Searching films that contain vanadium for a target surface energy

Among 14 films that contain vanadium, which reaches a surface energy of 0.42 J/m² to within 0.09 J/m²? Calculations with Quantum ESPRESSO at the PBE level, one crystal at a time, decide it. Below are the mean nearest-neighbour distances of the candidates, as found in earlier calculations.

```
candidate        crystal structure   film  mean nearest-neighbour distance (Å)
MgV2O6(010)                   C2/m  6.9 Å                                 1.73
VMnBi2(11-20)                P-3m1  8.4 Å                                 2.79
VMnO4(100)                    Cmmm  6.4 Å                                 1.82
TiVSi4(110)                   F222  6.1 Å                                 2.46
VInO4(010)                    P2/c  5.7 Å                                 1.80
Nb3VC2N2(11-20)              P-6m2  7.3 Å                                 2.04
NbVO5(100)                  Pmn2_1  9.3 Å                                 1.74
VMoGe4(010)                 P2_1/m  5.2 Å                                 2.54
VWO4(010)                     Cmmm  6.9 Å                                 1.93
VNi2(100)                     Immm  6.3 Å                                 2.42
Zr3Ti2VC6(010)                C2/m  4.8 Å                                 2.15
NbV(010)                      Cmmm  9.3 Å                                 2.65
ScVC2(11-20)                  R-3m  6.1 Å                                 1.99
HfTa2V2C5(010)                Imm2  6.6 Å                                 2.12
```

For films that contain vanadium, earlier results mostly pair a larger mean nearest-neighbour distance with a higher surface energy, and this guides the search.

For HfTa2V2C5(010), the first candidate, the result is 1.37 J/m². Since the value is too high, we pick VInO4(010) with its smaller mean nearest-neighbour distance (1.80 Å) and obtain 0.18 J/m². A straight line through the last two results puts the target at a mean nearest-neighbour distance of about 1.86 Å. Closest among those left is VMnO4(100) (1.82 Å), which gives 0.44 J/m². The search ends with VMnO4(100): 0.44 J/m², after three runs.